The aim is to find the biaxial strain in the (001) plane that gives CaF2 (fluorite) a band gap of 6.97 eV, within 0.02 eV. This is worked out with a series of calculations using PBE in VASP 6.6.1. Results can be obtained for -1, 0, +1 and +2 % and nothing in between.

We start at 0 % and get 7.10 eV. The value is above the target, and it is not yet clear which way the setting should change. At +2 % the result is 6.81 eV. On a straight line through the last two points, the target sits at about +0.9 %. The closest setting available is +1 %, with a result of 6.96 eV. This meets the target of 6.97 eV within the tolerance, so no further runs are needed. In all, the search took three runs.

The following table gathers the runs from start to finish, in the order they were made.

```
strain (%),band gap (eV)
0,7.10
2,6.81
1,6.96
```